The task: find the pressure at which Ga2O3 (R-3c) has a band gap of 2.824 eV, give or take 0.030 eV. Each trial is a PBE calculation run in SIESTA. All crystal structures were first relaxed with PBEsol, and the calculations were then done on those structures. The available settings are limited to 0, 3, 6 and 12 GPa.

We start at 0 GPa. The result is 2.676 eV. We began at one end of the range and got a value below the target. The search can only continue in one direction now. Trying 3 GPa gives 2.819 eV. That is close enough to the target of 2.824 eV, and we can stop.